### Screening crystals of space group R3m for a given maximum zone-centre phonon frequency without LO shift

We searched 14 crystals of space group R3m for a maximum zone-centre phonon frequency without LO shift of 578.94 cm⁻¹ within 60.00 cm⁻¹, calculating one candidate at a time with PBEsol in the unnamed plane-wave code.

The table lists the volume per atom of each candidate, taken from earlier calculations.

| candidate | volume per atom (Å³) |
|---|---|
| BBiAsP | 20.856 |
| In7As6P | 27.791 |
| CaBiCN | 23.093 |
| Hf2CO | 14.966 |
| CdGeSbP | 26.743 |
| AlInCdO4 | 12.219 |
| Ga3In2As2P3 | 23.212 |
| Ga5AsP4 | 20.595 |
| InCuSe2 | 23.966 |
| Hg5Se4S | 28.130 |
| TiNbMoC2 | 11.906 |
| Al2GaInBN5 | 10.693 |
| AgCSN | 21.681 |
| Zn3Cd2SeS4 | 21.960 |

Among crystals of space group R3m, a larger volume per atom has mostly gone with a lower maximum zone-centre phonon frequency without LO shift in earlier results. The choice follows this.

The first candidate is Hg5Se4S, with a maximum zone-centre phonon frequency without LO shift of 246.04 cm⁻¹. Since the value is too low, we pick InCuSe2 with its smaller volume per atom (23.966 Å³) and obtain 225.21 cm⁻¹. Contrary to the rule of thumb, InCuSe2 moved the result away from the target. The volume per atom alone does not decide, and the search continues. Since the value is too low, we pick BBiAsP with its smaller volume per atom (20.856 Å³) and obtain 581.19 cm⁻¹. That is within tolerance. This crystal is the one looked for, and the search ends.